Question: which of 9 crystals that contain cadmium reaches a band gap of 0.22 eV, within 0.04 eV? I compute candidates one by one using PBEsol+D3 in GPAW. All calculations start from structures relaxed with PBEsol.

For guidance, here is the mean atomic mass of each candidate, known beforehand.

```
candidate	mean atomic mass (u)
Zn3CdSe2S2 (Cmm2)	66
CdTe (rock salt)	120
Cd2TeSe (P4/mmm)	108
Cd2C (antifluorite)	79
Cd4SiSnO8 (P2/m)	52
Cd3TeSe2 (Cmc2_1)	104
Cd6Te5Se (P-3m1)	116
Zn3Cd3SeS5 (P3m1)	64
K4CdP2 (R-3m)	47
```

Among crystals that contain cadmium, a higher mean atomic mass has mostly gone with a smaller band gap in earlier results. This guides which candidate I try next.

Starting with CdTe, I obtain 0.00 eV.

The result is below the target. Next is Cd2TeSe, whose mean atomic mass is lower at 108 u. It gives 0.00 eV.

Since the value falls short, I move to a lower mean atomic mass and choose Cd3TeSe2 (104 u). The result is 0.21 eV.

This crystal meets the target, which ends the search after three runs.